### Screening crystals of space group P-4m2 by maximum zone-centre phonon frequency without LO shift

Which of 9 crystals of space group P-4m2 has a maximum zone-centre phonon frequency without LO shift of 694 cm⁻¹, within 5 cm⁻¹? We calculate the maximum zone-centre phonon frequency without LO shift with PBE+D3(BJ) in SIESTA 5.4.2, one candidate at a time. The table below collects the mean nearest-neighbour distance of the candidates, taken from earlier calculations.

<table>
<tr><th>candidate</th><th>mean nearest-neighbour distance (Å)</th></tr>
<tr><td>MgCu2Se2</td><td>2.51</td></tr>
<tr><td>Ga2SbP</td><td>2.48</td></tr>
<tr><td>Zn3HgS4</td><td>2.38</td></tr>
<tr><td>CdZnS2</td><td>2.41</td></tr>
<tr><td>MgCdTe2</td><td>2.80</td></tr>
<tr><td>Al2SbP</td><td>2.47</td></tr>
<tr><td>In2SbP</td><td>2.66</td></tr>
<tr><td>GaInAs2</td><td>2.53</td></tr>
<tr><td>GaBP2</td><td>2.11</td></tr>
</table>

We can narrow the search with a trend seen in earlier results for crystals of space group P-4m2: those with a larger mean nearest-neighbour distance mostly have a lower maximum zone-centre phonon frequency without LO shift. We begin with CdZnS2. Its maximum zone-centre phonon frequency without LO shift comes out as 308 cm⁻¹. Since the result is below the target, we look for a smaller mean nearest-neighbour distance. GaBP2, at 2.11 Å, gives 691 cm⁻¹. This crystal is the one we were looking for, so the search ends after two runs.